At which biaxial strain in the (001) plane does the in-plane stress of Mg4ZnCdO6 (Pm) come to -1.716 GPa, within 0.300 GPa? We settle this by calculations with MACE-MPA-0 in MACE 0.3.16. Calculations are available only at the following settings: -1, -0.5, +0.5 and +1 %.

We begin at +1 % and obtain 2.977 GPa.

The value so far is too high. Since more stretching needs more tensile stress, the next setting to try is -0.5 %, which gives -1.575 GPa.

This is close enough to -1.716 GPa to end the search, which took two runs in total.